# A worked search: elastic constant C11 across crystals that contain molybdenum

Among 12 crystals that contain molybdenum, we look for an elastic constant C11 of 287.11 GPa. Anything within 20.00 GPa will do. The elastic constant C11 comes from PBEsol calculations in the unnamed code, done for one candidate after another. The table below lists the formation energy for each candidate. These values come from earlier calculations.

```
candidate  structure  formation energy (eV/atom)
TiCo6Mo        P-6m2                      −0.209
Ti2NiMo       P4/mmm                      −0.287
AlCu2Mo       P4/mmm                      −0.019
NbMoSi          P3m1                       0.047
TaW2Mo          P4mm                      −0.113
PtIrMo6         Pm-3                      −0.103
TaMo2SiC4       P3m1                       0.230
TaAlWMo        F-43m                       0.080
NbMo2CN2        P3m1                      −0.636
TiIrWMo        F-43m                      −0.324
Pd3Mo         I4/mmm                      −0.090
TaMo2CN2        P3m1                      −0.641
```

For crystals that contain molybdenum, past results show a trend. When the formation energy is higher, the elastic constant C11 is mostly lower. We let this guide the search.

The first candidate is TiIrWMo. Its elastic constant C11 comes out at 440.35 GPa.

Above the target, so the next candidate should have a higher formation energy. AlCu2Mo, at −0.019 eV/atom, gives 273.22 GPa.

Target met. The result for AlCu2Mo is 273.22 GPa. The search took two runs in all.